Search among crystals of space group P-4m2 for a crystal with a set band gap

It is to be found which of 11 crystals of space group P-4m2 reaches a band gap of 2.9 eV to within 0.1 eV. For this, PBEsol calculations in FLEUR MaX-R8.1 are run on one candidate at a time. The structures used here had been relaxed beforehand with PBE.

For all candidates, the mean atomic mass is known in advance. The values are given in the following table.

| candidate | mean atomic mass (u) |
|---|---|
| GaIn3Pt2 | 134.1 |
| ScTaO4 | 48.3 |
| CrFeNi3Pt3 | 108.6 |
| Al2SbP | 51.7 |
| MgCu2S2 | 43.1 |
| MgCu2Te2 | 81.3 |
| MgCu2Se2 | 61.9 |
| AlBN2 | 16.5 |
| Hf3TiO8 | 59.3 |
| AlInAs2 | 72.9 |
| Zn2SeS | 60.4 |

The selection is guided by a trend seen in earlier results for crystals of space group P-4m2: where the mean atomic mass is higher, the band gap is mostly smaller.

A first calculation was made for AlInAs2, giving 0.4 eV.

To bring the result up, a candidate with a lower mean atomic mass is needed. The next calculation is for MgCu2S2, with a mean atomic mass of 43.1 u, and gives 0.0 eV.

The result for MgCu2S2 moved away from the target, against the rule of thumb, so the mean atomic mass is evidently not all that counts. The search was continued. Since the result was too low, AlBN2 was chosen next for its lower mean atomic mass of 16.5 u. A value of 2.9 eV was obtained.

Since this crystal meets the target, it is taken as the result of the search, which required three runs.